The aim is to find, among 10 crystals of space group P-4m2, one whose maximum zone-centre phonon frequency without LO shift comes to 172.60 cm⁻¹, within 30.00 cm⁻¹. I ran PBEsol in VASP 6.6.1 for one candidate at a time. The table below lists the bulk modulus of each candidate, taken from earlier calculations.

| candidate | bulk modulus (GPa) |
|---|---|
| Al3GaSb2As2 | 62 |
| ZnCd3Te4 | 44 |
| TiSi3C4 | 204 |
| Al3InSb4 | 51 |
| Hg2SeS | 55 |
| GaBN2 | 264 |
| Si5Ge3 | 84 |
| Ge3Pb | 52 |
| Pt2NCl | 149 |
| ZrHfGe2O8 | 184 |

In my earlier results for crystals of space group P-4m2, those with a higher bulk modulus mostly also have a higher maximum zone-centre phonon frequency without LO shift. I used this to guide the choice, but only within crystals of space group P-4m2.

I started with GaBN2, whose maximum zone-centre phonon frequency without LO shift came out as 934.60 cm⁻¹.

Since the result was too high, the next candidate needed a lower bulk modulus. I chose Ge3Pb, with 52 GPa, and got 240.04 cm⁻¹.

The result was above the target, so the next run was ZnCd3Te4, with its lower bulk modulus of 44 GPa. It gave 178.08 cm⁻¹.

Since this result is within the tolerance, I stopped here. This is the crystal the search was for.